Data on SrZrAl2O6 (P4/mmm): pressure and the resulting density

The question is which pressure gives SrZrAl2O6 (P4/mmm) a density of 5.45 g/cm³, within 0.01 g/cm³. It is answered by calculations with rigid-ion Morse, carried out in LAMMPS. Calculations are available only at the following settings: 0, 2, 4 and 6 GPa.

At 0 GPa, the first run yields 5.37 g/cm³.

As the result to date is too low, and because pressure raises the density, the search moves to 4 GPa. This gives 5.47 g/cm³.

Since the target falls between the values at 0 GPa and 4 GPa, 2 GPa is tried next. It gives 5.42 g/cm³.

No setting meets the tolerance. The neighbouring settings 2 GPa and 4 GPa give results on either side of the target of 5.45 g/cm³, but neither is close enough. The nearer is 4 GPa, at 5.47 g/cm³, and linear interpolation between the two places the target at about 3.2 GPa.